Runs with PBEsol in Quantum ESPRESSO 7.5 are used to find the biaxial strain in the (0001) plane at which AlInAsP (P3m1) has a Poisson's ratio of 0.2959, to within 0.0010. Calculations are available only at the following settings: -0.75, 0, +0.75 and +1.5 %.

The first setting tried is +0.75 %, and the value there is 0.2798.

Too low so far. To find out which way to move, a second run is made at -0.75 %, and it yields 0.2961.

The result agrees with the target of 0.2959 within the tolerance, so the search stops here.

An interpolation between the runs places exactly 0.2959 at about -0.732 %.